The biaxial strain in the (001) plane is sought at which the mean nearest-neighbour distance of Ni3Cu3Sn2 (Amm2) comes to 2.563 Å, to within 0.002 Å. Runs use PBE with VASP 6.6.1. The answer is limited to the computed settings, which are -4.5, -3, -1.5 and 0 %.

The first run, at 0 %, gives 2.582 Å. The current result is too high, and stretching a crystal usually moves its atoms apart. The search therefore moves to -3 %. This gives 2.563 Å. This value is close enough to 2.563 Å, so no further runs are needed. Total: two runs.